**Selecting from crystals with the rutile structure by minimum optical phonon frequency**

Among 9 crystals with the rutile structure, we look for a minimum optical phonon frequency of 75.1 cm⁻¹ within 4.0 cm⁻¹, computing each candidate with PBE in GPAW.

We take the mean nearest-neighbour distance of each candidate from earlier calculations and collect it in the table below.

\begin{tabular}{lr}
\hline
candidate & mean nearest-neighbour distance (Å) \\
\hline
ZrO2 & 2.110 \\
GeO2 & 1.903 \\
WO2 & 1.981 \\
FeF2 & 2.014 \\
RuO2 & 1.953 \\
VF2 & 2.096 \\
OsO2 & 1.961 \\
SiO2 & 1.782 \\
IrO2 & 1.973 \\
\hline
\end{tabular}

Among crystals with the rutile structure, a larger mean nearest-neighbour distance has mostly gone together with a lower minimum optical phonon frequency in earlier results, and the search makes use of this. Candidate one is WO2, which yields 143.3 cm⁻¹. Too high. Next comes VF2, with a larger mean nearest-neighbour distance of 2.096 Å. We obtain 73.1 cm⁻¹. The result lies within the tolerance. We take this crystal as the answer and end the search.